The lattice parameter a of CsF (rock salt) was calculated with UPET at the PET-OMAD-S level for several values of the pressure, until a value of 5.81 Å was reached within 0.01 Å. No runs are possible at settings other than 0, 1, 2 and 3 GPa.

At 3 GPa, a value of 5.76 Å was obtained. The value obtained so far was too low. Since pressure usually shortens the lattice parameters, the search moved to 1 GPa, which gave 5.87 Å. A linear estimate from the previous two runs suggests 2.1 GPa. Accordingly, 2 GPa was chosen as the nearest available setting, yielding 5.81 Å. Agreement within the tolerance was thereby reached after three runs, and the search was ended.